### Searching crystals that contain cadmium for a chosen band gap

Here the target is a band gap of 1.3 eV, within 0.1 eV. There are 14 crystals that contain cadmium to choose from. We work through them one at a time with HSE06@PBE in GPAW 26.7.0. The structures were relaxed beforehand with LDA.

For each candidate we already have the mean atomic mass:

```
candidate,mean atomic mass (u)
Cd6SeS5 (P3m1),76.14
MgZn2CdO4 (Pmm2),41.43
ZnCdTe2 (R3m),108.25
Zn3BeCd4Se8 (Pm),80.41
Ga2CdS4 (I-4),54.30
In2Cd3SiO8 (Cm),51.64
CdHgS2 (P-4m2),94.28
In2CdS4 (spinel),67.18
Cd3PbSe4 (Cm),107.54
Cs2CdPbBr6 (Pmm2),106.49
BaCdAsF (P4/nmm),85.92
Cd2TeSe (P3m1),107.85
CdSe (zinc blende),95.69
MgZn2CdO4 (P-4m2),41.43
```

For crystals that contain cadmium, earlier results link mean atomic mass and band gap. Where the mean atomic mass is higher, the band gap is mostly smaller. That steers the search.

Our first choice is Cd6SeS5. The calculation gives 1.7 eV. A higher mean atomic mass should bring the value down. So we try CdHgS2, at 94.28 u. The result is 1.3 eV. That matches 1.3 eV. The search ends after two runs.